For CdO (zinc blende), we search for the share of O replaced by S that brings the lattice parameter a to 5.642 Å, accepting any result within 0.040 Å. All runs use PBEsol in GPAW 26.7.0. Runs are available at 0, 25, 75 and 100 % and at no other settings.

At 25 %, the starting point, the calculation yields 5.229 Å.

The result is lower than wanted. Which way to move is not yet known from one run, so the next calculation is at 75 %. It gives 5.619 Å.

The result is close enough to the target of 5.642 Å, and no further runs are needed.